### Finding the share of Ge replaced by Si that gives Ge2N2O (Cmc2_1) a chosen lattice parameter b

Using r2SCAN in GPAW, we search for the share of Ge replaced by Si that gives Ge2N2O (Cmc2_1) a lattice parameter b of 5.6410 Å, within 0.0100 Å. The choice is limited to 0, 25, 50, 75 and 100 %, because runs were possible only at these settings.

At 100 %, the first calculation gives 5.5096 Å. With the first run at the limit of the range and its value too low, only the settings on the far side were left to try. 75 % came next and gave 5.5716 Å.

A linear estimate from the last two runs puts the target at about 47 %, so the next run is at 50 %, the nearest setting available. It gives 5.6426 Å. This is within the tolerance, so the search ended after three runs.